We look for the pressure that brings the density of Cd2AsCl (P3m1) to 5.72 g/cm³, within 0.05 g/cm³, using PBEsol calculations in VASP 6.6.1. Only the settings 0, 1.5, 3, 4.5 and 6 GPa are available for runs.

First run: 0 GPa, giving 4.85 g/cm³. So far the value is too low, and pressure raises the density. Hence the next run uses 3 GPa. Result: 5.60 g/cm³. Not far enough yet. At 4.5 GPa, further in the same direction, the result is 5.72 g/cm³. The target 5.72 g/cm³ is met within the tolerance, and the search ends.

Summary of all runs, in chronological order:

| pressure (GPa) | density (g/cm³) |
|---|---|
| 0 | 4.85 |
| 3 | 5.60 |
| 4.5 | 5.72 |